### The pressure at which KLaZrNbO6 (F-43m) attains a given mean nearest-neighbour distance

The question is at which pressure the mean nearest-neighbour distance of KLaZrNbO6 (F-43m) reaches 2.140 Å, within 0.002 Å. Calculations with PBEsol in VASP 6.6.1 provide the answer. Only the settings 0, 2.5, 5 and 10 GPa can be examined, as the runs are restricted to these values.

A first run at 0 GPa produces 2.175 Å.
Because pressure usually brings the atoms closer together, a result that is too high points to the side of the range where 2.5 GPa lies, and the run at that setting gave 2.166 Å.
The straight line connecting the two latest results crosses the target at about 9.7 GPa, and the nearest available choice, 10 GPa, gives 2.141 Å.
This is close enough to the target of 2.140 Å, and the search ended after three runs.